For In3Os (P4_2/mnm), the share of Os replaced by Fe that gives a band gap of 0.358 eV within 0.010 eV is determined with PBEsol, using VASP 6.6.1. No settings other than 0, 25, 50 and 100 % can be used for runs.

At 50 %, a value of 0.208 eV is obtained in the first run.
The value lies below the target. To establish the direction, a further run is made at 25 %, which gives 0.211 eV.
The direction of the last step was correct, though not sufficient. At 0 %, further along, 0.364 eV is obtained.
The tolerance is met, and the search is concluded after three runs.
An interpolation between the runs gives about 1.0 % for exactly 0.358 eV.